This search covers 11 tin-doped crystals, and the aim is a substitution energy of 1.0 eV within 0.2 eV. Candidates are calculated one by one with PBEsol in the unnamed plane-wave code.

Listed below is the change in volume per atom of every candidate, as obtained in earlier calculations.

```json
[
  {"candidate": "LiAlO2", "crystal structure": "P4_12_12", "defect": "Sn-doped, cell of 32 atoms", "change in volume (%)": 4.3},
  {"candidate": "HfTaNbC3", "crystal structure": "I4mm", "defect": "Sn-doped, cell of 30 atoms", "change in volume (%)": 1.3},
  {"candidate": "Ti5Se4", "crystal structure": "I4/m", "defect": "Sn-doped, cell of 27 atoms", "change in volume (%)": 2.6},
  {"candidate": "InPd3", "crystal structure": "I4/mmm", "defect": "Sn-doped, cell of 32 atoms", "change in volume (%)": 0.0},
  {"candidate": "ScTlS2", "crystal structure": "P6_3/mmc", "defect": "Sn-doped, +1% biaxial strain in the (0001) plane, cell of 32 atoms", "change in volume (%)": 0.4},
  {"candidate": "Hf2Ti5N7", "crystal structure": "C2/m", "defect": "Sn-doped, cell of 28 atoms", "change in volume (%)": 2.5},
  {"candidate": "SiS2", "crystal structure": "I-42d", "defect": "Sn-doped, cell of 48 atoms", "change in volume (%)": 1.7},
  {"candidate": "Th2GaH4", "crystal structure": "I4/mcm", "defect": "Sn-doped, cell of 42 atoms", "change in volume (%)": 1.0},
  {"candidate": "CdS", "crystal structure": "wurtzite", "defect": "Sn-doped, cell of 48 atoms", "change in volume (%)": 1.2},
  {"candidate": "As", "crystal structure": "R-3m", "defect": "Sn-doped, cell of 32 atoms", "change in volume (%)": 0.6},
  {"candidate": "Sr2InPd2", "crystal structure": "C2/c", "defect": "Sn-doped, cell of 30 atoms", "change in volume (%)": -0.1}
]
```

Earlier results for tin-doped crystals show that those with a larger change in volume per atom mostly have a higher substitution energy, and this guides the choice. The first candidate is Sn-doped Sr2InPd2, with a substitution energy of −0.5 eV. Too low. Next comes Sn-doped As, whose change in volume per atom is larger, at 0.6 %, and its result is 0.0 eV. Drawing a straight line through the two latest results gives a change in volume per atom of about 2.0 %. Among the remaining crystals, Sn-doped SiS2 (1.7 %) is nearest, with a result of 1.0 eV. Thus the crystal being looked for is found after three runs.